At which biaxial strain in the (0001) plane does AlGaAsN (P3m1) reach a volume per atom of 16.87 Å³, to within 0.04 Å³? This is settled by PBE calculations run in VASP. Available settings for the runs: -1, 0, +1 and +2 %, and no others.

Starting point 0 % yields 17.11 Å³.

Current result is too high, and stretching a crystal usually gives it more volume. That points to -1 %, which comes out at 16.86 Å³.

That is within tolerance, so the search stops here.

By interpolation, the setting for exactly 16.87 Å³ is about -0.96 %.